At which pressure does the band gap of TaNbO5 (Pm) equal 4.5 eV, within 0.1 eV? The question is answered by HSE06@PBE calculations in GPAW 26.7.0. Structural relaxation preceded these calculations and was performed with r2SCAN. Runs are restricted to the settings 0, 2.5, 5 and 10 GPa.

Starting at 0 GPa, the calculation gives 3.6 eV. The value from the first run was too low, and that run already used an extreme setting. So the search can only go one way. 5 GPa comes next and gives 3.8 eV. The direction was correct, though the step was too small. At 10 GPa, further along, the result is 4.5 eV. This result lies within the tolerance, and the search ended.

A complete list of the runs, in the order in which they were made, is given in the table below.

```
pressure (GPa)  band gap (eV)
0                         3.6
5                         3.8
10                        4.5
```